The mean nearest-neighbour distance of Al2BAsN4 (Pm) as a function of biaxial strain in the (001) plane

To establish the biaxial strain in the (001) plane that gives Al2BAsN4 (Pm) a mean nearest-neighbour distance of 1.7698 Å, within 0.0004 Å, a series of PET-OMat-S calculations is run in UPET 0.3.1. Calculations are available only at -0.75, 0, +0.75 and +1.5 %.

Initially, a run is made at 0 %. It returns 1.7647 Å.
The value obtained so far is too low. Since stretching a crystal usually moves its atoms apart, the next setting is +0.75 %, which gives 1.7674 Å.
A linear estimate from the last two runs places the target at about +1.42 %. The run is made at +1.5 %, the nearest available setting, and gives 1.7699 Å.
This satisfies the tolerance. The search therefore ends, having required three runs in total.